We search 10 crystals that contain indium for one with a band gap of 2.42 eV. A deviation of up to 0.10 eV is accepted. Each candidate is calculated in turn with HSE06@PBE in GPAW 26.7.0. The crystal structures had been relaxed beforehand with a different method, PBE.

Before the search, the mean atomic mass is known for all candidates. Here are the values.

| candidate | mean atomic mass (u) |
|---|---|
| AlGaIn2N4 (I-42m) | 48 |
| InAgO2 (P6_3/mmc) | 64 |
| KInSe2 (I-42d) | 78 |
| Al3InP4 (Cm) | 40 |
| Cs2InBiBrCl5 (I4mm) | 85 |
| GaInBN3 (Cm) | 40 |
| CaLiInF6 (P-31c) | 31 |
| Al5InN6 (C2/m) | 28 |
| Ga5InAsP5 (P3m1) | 58 |
| GaIn3S6 (R3) | 61 |

We use a rule from earlier results for crystals that contain indium. In these crystals, the band gap mostly falls as the mean atomic mass rises. So a higher mean atomic mass points to a smaller band gap.

1. The first crystal tried is AlGaIn2N4. The result is 1.66 eV.
2. This result is too low. A crystal with a lower mean atomic mass is tried next. That is Al3InP4, with a mean atomic mass of 40 u. It gives 2.40 eV.

This value is close enough to 2.42 eV. The search is complete after two runs.